Among 9 crystals of space group R-3c, we looked for a crystal with a minimum direct gap of 10.7 eV, within 0.3 eV. Each candidate was calculated separately with GLLB-SC in GPAW. Structural relaxation had been carried out earlier with PBE, and the relaxed structures were used as given.

The table below gives the mean atomic mass of every candidate, which was known beforehand.

| candidate | mean atomic mass (u) |
|---|---|
| ScF3 | 25.5 |
| TeO3 | 43.9 |
| CdCO3 | 34.5 |
| Y2O3 | 45.2 |
| NbCuO3 | 40.9 |
| AlCl3 | 33.3 |
| GaF3 | 31.7 |
| AlF3 | 21.0 |
| InF3 | 43.0 |

For crystals of space group R-3c, earlier results had shown that the mean atomic mass and the minimum direct gap mostly moved in opposite directions, with a higher mean atomic mass giving a smaller minimum direct gap. We relied on this when choosing.

The calculation for the first candidate, TeO3, gave 2.6 eV. With the result too low, we chose ScF3, whose mean atomic mass of 25.5 u was lower. Its calculation gave 10.9 eV. That result matched 10.7 eV within the tolerance, so the search stopped after two runs.